### Screening crystals that contain bismuth for a chosen value of the minimum direct gap

Which of 14 crystals that contain bismuth has a minimum direct gap of 0.97 eV, within 0.10 eV, is settled here by calculating the candidates one after another with r2SCAN+rVV10 in VASP. Earlier calculations give the mean nearest-neighbour distance of each candidate, as listed below.

```
candidate           mean nearest-neighbour distance (Å)
ScBiTeSe2 (R3m)                                  2.8371
BiClO (P4/nmm)                                   2.5640
Bi2Te3 (R-3m)                                    3.1045
ScGeBi3S7 (P3m1)                                 2.6807
Sr2TaBiO6 (Pmm2)                                 2.0953
AlBiO3 (P3m1)                                    1.9983
Bi2Se3 (R-3m)                                    2.9002
Bi2S3 (R-3m)                                     2.7769
Bi2SeO2 (I4/mmm)                                 2.5052
TaPb2BiO6 (Pmm2)                                 2.0839
GeBi3SbTe7 (P3m1)                                3.0450
BiSbTe2Se (R3m)                                  3.0189
Cd3Bi2S2Cl8 (C2/m)                               2.6040
Bi3SbTe4Se2 (Pm)                                 3.0144
```

Within crystals that contain bismuth, earlier results show that the minimum direct gap is mostly smaller where the mean nearest-neighbour distance is larger. This tendency guides the selection. Starting with Bi2Te3, the calculation gives 0.68 eV. Since the value is too low, a crystal with a smaller mean nearest-neighbour distance is chosen next. This is BiSbTe2Se, with 3.0189 Å, and it gives 0.34 eV. Against the rule of thumb, BiSbTe2Se lands further from the target, which shows that mean nearest-neighbour distance alone does not decide the outcome. The search goes on. With the value too low, ScBiTeSe2 follows, having a smaller mean nearest-neighbour distance of 2.8371 Å. It gives 1.04 eV. With this result inside the tolerance, the search among crystals ends after three runs.